## P (Cmce): setting the volume per atom by biaxial strain in the (010) plane

The question is which biaxial strain in the (010) plane brings the volume per atom of P (Cmce) to 17.47 Å³, within 0.03 Å³. Calculations with PBE+D3(BJ) in GPAW 26.7.0 answer it. The set of possible settings is limited to -0.5, 0, +0.5 and +1 %.

First setting: 0 %. Result: 17.63 Å³. The value so far is too high. It is known that stretching a crystal usually gives it more volume. This points to -0.5 %. The run there gave 17.46 Å³. The value falls inside the tolerance. The search took two runs in all.